**Data on La2ZnAu (P4/mmm): volume per atom versus biaxial strain in the (001) plane**

The search described below seeks the biaxial strain in the (001) plane at which La2ZnAu (P4/mmm) has a volume per atom of 27.406 Å³, within 0.030 Å³, with every run done with PBE in VASP. Runs are available at 0, +0.8, +1.6 and +2.4 % and at no other settings, which means the setting in question can only be one of these.

Starting at +1.6 %, the calculation gives 27.258 Å³. It is known that stretching a crystal usually gives it more volume. With the current value too low, this pointed the search toward +2.4 %, and the run there gave 27.426 Å³. That is close enough to 27.406 Å³ to fall within the tolerance, and no further runs were needed.